## Reaching a target density in ScAuGe (P6_3mc) by varying the pressure

The task is to find the pressure that brings the density of ScAuGe (P6_3mc) to 10.1 g/cm³, within 0.1 g/cm³. Each run is a TPSS calculation in VASP 6.6.1. Runs are available only at 0, 5, 10 and 15 GPa.

We begin at 0 GPa. The result is 9.3 g/cm³. So far the value is too low. We know that pressure raises the density. The search therefore moves to 5 GPa. The result is 9.8 g/cm³. A linear estimate from the last two runs points to about 8.0 GPa. The closest setting we can use is 10 GPa. The result there is 10.1 g/cm³. This falls within the tolerance. No further runs are needed.